## Exercise: choosing among crystals of space group P4/mmm by elastic constant C12

Task: search 9 crystals of space group P4/mmm for an elastic constant C12 of 175.2 GPa within 2.0 GPa, running MEAM in LAMMPS 22 Jul 2025 for one candidate at a time.

Start from mean nearest-neighbour distance, known for each candidate from earlier calculations.

```
candidate   mean nearest-neighbour distance (Å)
MnFe3Ni12                                2.5087
CrFe2CoNi8                               2.5055
Fe3CoNi2                                 2.4738
FeCo6Ni7                                 2.4470
Mn4Co3Ni                                 2.4558
FeCo2Ni                                  2.4987
MnFeCoNi5                                2.4963
Mn4FeCo3                                 2.4507
Mn2FeNi                                  2.4789
```

Earlier results for crystals of space group P4/mmm show that a larger mean nearest-neighbour distance mostly goes with a lower elastic constant C12. This guides the choice.

First, FeCo6Ni7. Its elastic constant C12 comes out as 257.0 GPa. This is too high, so a crystal with a larger mean nearest-neighbour distance comes next: MnFeCoNi5, with a mean nearest-neighbour distance of 2.4963 Å. It gives 155.2 GPa. Since the value is too low, Mn2FeNi follows, its mean nearest-neighbour distance being smaller at 2.4789 Å. It yields 175.0 GPa. This is the one looked for. It agrees with 175.2 GPa within the tolerance.